This section describes a search among 16 crystals of space group C2 for a band gap of 4.97 eV, with a tolerance of 0.20 eV. Calculations are performed with PBE in GPAW 26.7.0, one candidate at a time.

Earlier calculations provide the mean nearest-neighbour distance for each candidate. These values are collected below.

| candidate | mean nearest-neighbour distance (Å) |
|---|---|
| MgHfSi2O7 | 1.7255 |
| TiTa2Si4Ge2 | 2.5954 |
| Ga2Cu2Se3S | 2.3687 |
| W2MoSi4Ge2 | 2.5872 |
| Ti2Si3Ge | 2.5691 |
| Zr3SiGe2N8 | 1.8734 |
| K2Na2SiGeAs4 | 2.7530 |
| LuScSi2O7 | 1.7443 |
| Mg10AlBi | 3.1087 |
| Mg2Zn3CdO6 | 2.0067 |
| Sc2Ta2AlGa3Si4 | 2.6874 |
| SiGeSn2S8 | 2.2328 |
| Ti2SiGe3 | 2.6169 |
| Mg2Ge2As3P | 2.4548 |
| Si3Ge2SnN8 | 1.7868 |
| MnZnSb2O7 | 1.9496 |

Earlier results for crystals of space group C2 show that those with a larger mean nearest-neighbour distance mostly have a smaller band gap. This is used to guide the choice of candidates.

1. As the first candidate, Mg2Zn3CdO6 is calculated, and its band gap comes out as 1.13 eV.
2. This result is below the target, so a crystal with a smaller mean nearest-neighbour distance is taken next: MgHfSi2O7, whose mean nearest-neighbour distance is 1.7255 Å. It gives 4.84 eV.

This is within the tolerance around the target of 4.97 eV, so this crystal is the one sought. The search is ended after two runs.